Calculations with PET-OMAD-S+D3(BJ) in UPET 0.3.1 were performed for one candidate at a time, in order to identify among 13 crystals that contain phosphorus one whose longitudinal speed of sound is 3.748 km/s, within 0.100 km/s.

Values of the mean nearest-neighbour distance, obtained in earlier calculations, are available for all candidates and are listed below.

```
candidate              mean nearest-neighbour distance (Å)
AlIn3P4 (Pmm2)                                       2.434
In2AsP (P3m1)                                        2.546
AlP (zinc blende)                                    2.349
Al6GaAs6P (Imm2)                                     2.417
Al6SbAsP4 (Cm)                                       2.375
Al2In2SbAs2P (P1)                                    2.461
AsPTe2Se (R3m)                                       2.710
Al5InP6 (Cm)                                         2.356
Al3GaAs2P2 (Pm)                                      2.364
Ga2In2SbAsP2 (Cm)                                    2.446
Sr2Ca2AsPBr2 (I4/mmm)                                2.950
Al5GaAs2P4 (Cm)                                      2.359
AlGaInP3 (P3m1)                                      2.366
```

In the search, use was made of the tendency, seen in earlier results for crystals that contain phosphorus, of a larger mean nearest-neighbour distance to go mostly with a lower longitudinal speed of sound.

For Al5InP6, the first candidate, the calculation gave 6.841 km/s.

A crystal with a larger mean nearest-neighbour distance was needed after this high value, and AsPTe2Se, at 2.710 Å, was calculated, giving 3.757 km/s.

With this, the sought crystal was found after two runs in total.